Which strain along [11-20] under uniaxial stress brings the band gap of InP (wurtzite) to 1.42 eV within 0.01 eV? Runs with HSE06 in the unnamed code answer this. We can only run the calculations at -2.4, -1.6, -0.8 and 0 %.

The first run, at 0 %, gives 1.44 eV. The first run used an end setting and gave a value that was too high. Only settings on one side remain. The next is -1.6 %, which gives 1.39 eV. A straight line through the last two runs reaches the target near -0.64 %. The closest available setting is -0.8 %, which gives 1.42 eV. That is close enough to 1.42 eV. The search stops after three runs.